Search over share of Bi replaced by Sb for InBi2 (P6/mmm). Target volume per atom: 32.19 Å³ within 0.20 Å³. Each run is a PET-OMat-S calculation in UPET. The available settings are 0, 25, 50, 75 and 100 %. No others can be run.

The search starts at 75 %, which gives 29.60 Å³. The value lies below the target. A second run at 100 % should show the direction. It gives 28.64 Å³.

Drawing a straight line through the two latest runs points to about 8 %. So the next run is at 0 %, which gives 32.24 Å³. This is within the tolerance. The search ends here.